### Matching the density of CaZn2O3 (P3m1) to a target by changing the pressure

The aim is to find the pressure at which CaZn2O3 (P3m1) has a density of 4.8 g/cm³, to within 0.1 g/cm³. Calculations use rigid-ion Morse in LAMMPS. Runs are possible only at 0, 3, 6 and 12 GPa.

A first calculation at 0 GPa yields 4.4 g/cm³. The value so far is too low. Since pressure raises the density, the next setting is 6 GPa. It gives 4.6 g/cm³.

A linear estimate from the last two runs puts the target near 12.0 GPa. We run at 12 GPa, the closest setting, and get 4.8 g/cm³. The value 4.8 g/cm³ at 12 GPa meets the target of 4.8 g/cm³. This took three runs.